The question for Bi4PIO4 (C2/m) is at which biaxial strain in the (010) plane its density reaches 8.88 g/cm³, within 0.03 g/cm³. We answer it with PBEsol calculations in GPAW 26.7.0. We can run the calculation at -2, -1, 0, +1 and +2 %, but not at settings between these values.

A first run at 0 % yields 9.12 g/cm³. Our current value was too high. Physics helps here: stretching a crystal usually lowers its density. That fixes the side of the next setting, +2 %, and the run there gave 8.87 g/cm³. This lies close enough to the target value of 8.88 g/cm³, so no further runs are needed. An interpolation between the runs puts the exact value of 8.88 g/cm³ at about +1.92 %.